**Finding the share of Ta replaced by Hf that gives Ta4WC5 (Immm) a prescribed lattice parameter b**

At what share of Ta replaced by Hf does the lattice parameter b of Ta4WC5 (Immm) come to 4.44 Å? A result within 0.01 Å is accepted, and each run is made with PET-MAD-S 1.6 in UPET 0.3.1. Only a limited set of settings is available for the calculations, namely 0, 25, 50, 75 and 100 %.

A starting value of 4.56 Å is obtained at 100 %. The first run is made at an extreme setting and yields a value that is too high. The remaining settings all lie on one side of it, so 75 % is chosen next. The result is 4.53 Å.

Since the last step did not go far enough, 50 % is tried next, in the same direction. The result is 4.50 Å. A straight-line estimate from the last two runs gives approximately 0 %. The nearest possible setting, 0 %, is taken, and a value of 4.44 Å results. Since this lies within the tolerance, no further run is needed.